For LiGaO2 (P4/mmm), the minimum direct gap depends on the strain along [100] under uniaxial stress. The search seeks a minimum direct gap of 1.04 eV, within 0.01 eV. The calculations use VASP with PBEsol. Runs can be made at -3.6, -2.4, -1.2 and 0 % only.

A first calculation at -2.4 % yields 1.07 eV. This exceeds the target. A second run is needed to find the direction. At -3.6 %, the value is 1.02 eV. Neither -3.6 % nor -2.4 % gives a result within the tolerance, although the target of 1.04 eV lies between them. They are neighbouring settings. The closer value, 1.02 eV, belongs to -3.6 %. A straight line between the two results reaches the target at about -3.1 %.